## Setting the lattice parameter a of AgW3 (Cmmm) by means of pressure

The task is to find the pressure at which the lattice parameter a of AgW3 (Cmmm) reaches 3.1009 Å, within 0.0006 Å. Calculations with CHGNet 0.3.0 in the chgnet package answer this. Calculations are available only at 0, 1.5, 3 and 4.5 GPa.

At 0 GPa, the first run gives 3.1122 Å. A result that is too high calls for a change of setting. The change is chosen because pressure usually shortens the lattice parameters. 1.5 GPa is taken next. It yields 3.1078 Å. The last two runs define a straight line. It meets the target at about 3.9 GPa. The next run is at 4.5 GPa, the nearest available setting, and gives 3.1011 Å. This value is close enough to the target. The search is complete.